Using GFN1-xTB in tblite, I searched for the pressure that brings the lattice parameter c of Ge5Sn (Cm) to 9.8925 Å, within 0.0050 Å. The settings are limited to 0, 0.5, 1, 1.5 and 2 GPa, so any run has to use one of them.

The search began at 0 GPa, with a result of 9.9063 Å.
The value so far is too high. Since pressure usually shortens the lattice parameters, I moved to 1 GPa, which gave 9.8594 Å.
Drawing a straight line through the last two results, I expected the target near 0.29 GPa. The closest setting I could use was 0.5 GPa, which gave 9.8823 Å.
This search ended without a match. 0 GPa and 0.5 GPa are next to each other among the available settings, and their results enclose 9.8925 Å, yet both fall outside the tolerance. I record 0.5 GPa as the closest, with 9.8823 Å. Interpolating linearly between them puts the target at about 0.29 GPa.